The task: find one of 11 crystals of two elements whose longitudinal speed of sound is 8.0 km/s, within 0.1 km/s. We calculate candidates one by one with PET-OMat-S in UPET 0.3.1.

The table gives the known mean atomic mass of each candidate.

```
candidate   structure  mean atomic mass (u)
FeCo3      Cu3Au type                  58.2
Co4Pd          I4/mmm                  68.4
NbMo2          P4/mmm                  94.9
Ge3C             P3m1                  57.5
FeSi            P2_13                  42.0
CoCu3        P6_3/mmc                  62.4
NiIr5           P-6m2                 170.0
TaAs        NiAs type                 127.9
Co6Ir           P-3m1                  78.0
Cr7W6            R-3m                 112.8
Co7Ir            Fmmm                  75.6
```

Earlier results for crystals of two elements show that those with a higher mean atomic mass mostly have a lower longitudinal speed of sound. We use this to guide the choice. First we calculate FeCo3. We get 5.7 km/s. The value falls short. We choose FeSi, whose mean atomic mass of 42.0 u is lower. The calculation yields 8.0 km/s. This is the crystal we are looking for, so the search ends.